For MoP (WC type), we looked for the biaxial strain in the (0001) plane at which the mean nearest-neighbour distance was 2.420 Å, give or take 0.001 Å. We ran PBEsol in VASP at one setting after another. We restricted ourselves to -3, -2, -1 and 0 %, because no calculations could be carried out at any other setting.

At 0 %, the first calculation gave 2.439 Å. At this point the value was too high. We knew that stretching a crystal usually moves its atoms apart, so we chose −1 % as the next setting, on the side that this pointed to. It gave 2.432 Å. A straight line through the last two runs reached the target at about −2.7 %. The nearest setting available was −3 %, which gave 2.419 Å. This was within the tolerance, so the search stopped here.